## Setting the strain normal to the plane of In3Cu2Au2Sn (Pmm2) by biaxial strain in the (010) plane

Target: a strain normal to the plane of 1.5 % for In3Cu2Au2Sn (Pmm2), within 0.3 %. Setting: biaxial strain in the (010) plane. Method: PBE in SIESTA 5.4.2. The available settings are limited to -2, -1, +1 and +2 %.

First up is +1 %, giving -1.7 %.

The current value is too low. It is known that a crystal that is stretched in a plane usually gets thinner across it, so -1 % is the sensible next setting. It gives 1.5 %. That falls within tolerance, which finishes the search in two runs.